Goal: find, among 8 crystals of space group Cm, a crystal whose band gap is 3.4 eV within 0.1 eV. Calculations use r2SCAN in GPAW, one candidate at a time. No relaxation was part of these runs. The structures had already been relaxed with PBEsol.

Below, each candidate with its mean atomic mass, which is known beforehand.

```
candidate      mean atomic mass (u)
Ga4InAs2P3                     63.6
AlGa5N6                        38.3
AlGaIn2As4                     78.3
Ge2Bi2Te5                     133.5
RbPTeH2O3                      36.8
Ba2SrCdSiGe4                   88.1
Si5SnPbC5                      43.9
Ca2Si2AsP2Br3                  51.3
```

For crystals of space group Cm, past results show a higher mean atomic mass usually together with a smaller band gap. Candidates are picked accordingly.

1. Si5SnPbC5 is calculated first and gives 0.0 eV.
2. Below target, so the next pick is RbPTeH2O3, whose mean atomic mass, 36.8 u, is lower. Result: 3.4 eV.

Close enough to 3.4 eV. This crystal is the one, found after two runs.